Among 10 films with (110) faces, a crystal with an ionisation energy of 3.6 eV, within 0.1 eV, is sought. Each candidate is calculated in turn with PBE using SIESTA. Structural relaxation preceded these calculations and was carried out with PBEsol.

The band gap of each candidate is known from earlier calculations and is listed below.

```
candidate         crystal structure                     film  band gap (eV)
SiO2(110)                    rutile                   11.9 Å           3.91
GaN(110)                          –  10 Å, Ga at the surface           1.69
TiO2(110)                      C2/m                   10.7 Å           2.78
Mg3ZnO4(110)                 P4/mmm                    6.3 Å           2.62
Li4PC2N3(110)                  Amm2                    4.0 Å           3.50
MgZnHF3(110)                   Cmcm                    9.0 Å           5.56
CsKMnH6(110)                  F-43m                    9.0 Å           1.89
Sc3Ga2N5(110)                I4/mmm                    8.8 Å           0.74
Na3Li3I2Cl4(110)               P2/m                    3.5 Å           4.01
Mg2ZnCdO4(110)                 P4mm                    8.8 Å           1.35
```

In earlier results for films with (110) faces, the ionisation energy is mostly higher when the band gap is larger. This relation is used to select the next candidate.

First, Li4PC2N3(110) is calculated. Its ionisation energy is 4.9 eV.

Since the value exceeds the target, a crystal with a smaller band gap is chosen next. This is CsKMnH6(110), at 1.89 eV, which gives 4.9 eV.

Too high. Moving to a smaller band gap, the next candidate is Sc3Ga2N5(110) (0.74 eV), with a result of 3.7 eV.

Sc3Ga2N5(110) meets the target with 3.7 eV, after three runs.